Which of 10 crystals that contain lutetium has a density of states near the Fermi level of 0.13 states/eV per atom, within 0.02 states/eV per atom? The density of states near the Fermi level is calculated one candidate at a time with PBE in CP2K. Structures were taken from an earlier relaxation with PBEsol.

Known values of the mean atomic mass for all candidates:

| candidate | structure | mean atomic mass (u) |
|---|---|---|
| LuYMgGe2 | Cmmm | 87 |
| LuH2 | fluorite | 59 |
| LuNi2GeB2 | I4/mmm | 64 |
| LuCu2Si2 | I4/mmm | 72 |
| LuCrAsS | P4/nmm | 83 |
| LuSe | rock salt | 127 |
| LuScMn2O6 | P-3m1 | 43 |
| LuInCu2 | Heusler | 104 |
| LuY | R-3m | 132 |
| Lu6ZnInC2 | P4/mmm | 125 |

For crystals that contain lutetium, a higher mean atomic mass mostly goes with a higher density of states near the Fermi level. The choice of candidate follows this.

LuH2 is calculated first. The density of states near the Fermi level is 0.19 states/eV per atom. This is too high. A crystal with a lower mean atomic mass is next: LuScMn2O6, with 43 u. It gives 0.12 states/eV per atom. This crystal is the one that was looked for.